**Screening crystals of four elements by effective hole mass**

This memo tracks a search through 11 crystals of four elements for an effective hole mass of 0.59 mₑ, within 0.02 mₑ. Each candidate is run separately with OFR2 in VASP 6.6.1. Here is the minimum direct gap of each candidate, taken from earlier calculations:

| candidate | minimum direct gap (eV) |
|---|---|
| CdPb2SeS2 (P-3m1) | 0.89 |
| Mg2Zn2CdTe5 (I-4m2) | 1.67 |
| Mg2Zn2CdSe5 (I-4m2) | 1.67 |
| MgPb2SeS2 (P-3m1) | 0.98 |
| Ba2TaAsO6 (Fm-3m) | 2.25 |
| Mg2Zn2CdS5 (I-4m2) | 2.26 |
| AlCdPS (R3m) | 2.00 |
| RbMg4As2P (P4/mmm) | 1.46 |
| MgCd2HgSe4 (I-42m) | 0.86 |
| ScCdPS (R3m) | 2.25 |
| LuYAl2O6 (P4/mmm) | 3.31 |

Earlier results for crystals of four elements show that a larger minimum direct gap mostly goes with a larger effective hole mass. We use that to guide the choice.

Our first run is on AlCdPS, which gives 0.36 mₑ. Too low. Next is Ba2TaAsO6, whose minimum direct gap is larger at 2.25 eV, and it gives 0.32 mₑ. The result for Ba2TaAsO6 goes the opposite way from what the rule of thumb suggests. Clearly more than minimum direct gap is at play here. We keep going. Since the value is too low, we try Mg2Zn2CdS5, which has a larger minimum direct gap of 2.26 eV. Result: 0.60 mₑ. This is the crystal we were looking for, so the search stops after three runs.